Our task is to locate the strain along [100] under uniaxial stress that brings the density of Bi2SeO2 (I4/mmm) to 9.58 g/cm³, within 0.01 g/cm³, by means of HSE06 calculations in the unnamed plane-wave code. The search is restricted to the settings at which runs can be performed, namely -1.5, -0.75, 0, +0.75 and +1.5 %.

Starting at +1.5 %, we obtain 9.50 g/cm³. We know from physics that stretching a crystal usually lowers its density. With the present value too low, the appropriate next setting is +0.75 %, and the calculation there gives 9.52 g/cm³. From a linear estimate based on the last two runs, the target should be reached at about -1.50 %. The run at -1.5 %, the nearest possible setting, gives 9.61 g/cm³. Drawing a straight line through the two most recent points, we expect the target at roughly -0.75 %. The closest setting we can use is -0.75 %. It gives 9.58 g/cm³. The result is within the tolerance, so the target of 9.58 g/cm³ is met and no further runs are needed.

We now collect the runs described above in a single table, keeping the order in which they were made.

\begin{tabular}{lr}
\hline
strain (\%) & density (g/cm³) \\
\hline
1.5 & 9.50 \\
0.75 & 9.52 \\
-1.5 & 9.61 \\
-0.75 & 9.58 \\
\hline
\end{tabular}